Finding the pressure that gives MgZnPI (P3m1) a target band gap

The question here is at which pressure the band gap of MgZnPI (P3m1) reaches 1.84 eV, within 0.02 eV, and we answer it with HSE06@PBE calculations in GPAW. The geometries were taken from an earlier relaxation with PBEsol. Only the settings 0, 2, 4 and 8 GPa are available for runs, so the search is limited to these.

The first run, at 0 GPa, gives 1.73 eV.

Since the extreme setting we began with gave a value that was too low, the search could only proceed in one direction. Running 2 GPa next gave 1.83 eV. This lies within the tolerance of the target, so the search ends here, after two runs.